**Searching crystals that contain silver for a given formation energy**

I searched 10 crystals that contain silver for a formation energy of 0.286 eV/atom, with a tolerance of 0.030 eV/atom, calculating one candidate at a time with r2SCAN in the unnamed plane-wave code. Here is the volume per atom for each candidate, taken from earlier calculations:

```
candidate          volume per atom (Å³)
K2InAgCl6 (Fm-3m)                 27.84
AgW3 (Cu3Au type)                 15.88
GaAg6Sb (Pmm2)                    18.23
In2NiAg (F-43m)                   17.94
InCuAg2 (Pmm2)                    16.92
Ti4Al5Ag (P4/mmm)                 16.09
TlAgSe (Pnma)                     24.77
AgPtW2 (Pmm2)                     15.66
AgCl (P6_3/mmc)                   25.30
InAgAuSb (P3m1)                   23.11
```

I chose the next candidate using a trend from earlier results: for crystals that contain silver, a larger volume per atom mostly means a lower formation energy.

1. I began with TlAgSe. Its formation energy comes out at -0.313 eV/atom.
2. That is too low. The next candidate has a smaller volume per atom. It is In2NiAg, at 17.94 Å³, and it gives 0.205 eV/atom.
3. Linearly, the last two results point to a volume per atom of about 16.87 Å³. The nearest remaining crystal is InCuAg2 with 16.92 Å³. It comes out at 0.023 eV/atom.
4. That result for InCuAg2 goes against the trend, so the volume per atom alone doesn't decide it. I continued from this point. To bring the value up, AgPtW2 is chosen for its smaller volume per atom (15.66 Å³). Result: 0.267 eV/atom.

That matches 0.286 eV/atom, so this is the crystal I was after, found in four runs.